# Finding the biaxial strain in the (0001) plane at which VAl (WC type) has a desired density

To establish the biaxial strain in the (0001) plane at which the density of VAl (WC type) equaled 4.251 g/cm³ to within 0.010 g/cm³, a series of PET-OMat-S calculations was run in UPET. Only the settings 0, +1.5, +3 and +4.5 % were available for the calculations.

The search began at 0 %, which gave 4.431 g/cm³.

Because stretching a crystal usually lowers its density and the last result was too high, the search proceeded to +1.5 %. This run gave 4.344 g/cm³.

Drawing a straight line through the last two points gave an estimate of about +3.1 %. The nearest available setting was +3 %, which gave 4.245 g/cm³.

The target of 4.251 g/cm³ was thus met within the tolerance, and no further runs were made.

Each run reported above appears in the table below, listed in the order in which it was made.

| strain (%) | density (g/cm³) |
|---|---|
| 0 | 4.431 |
| 1.5 | 4.344 |
| 3 | 4.245 |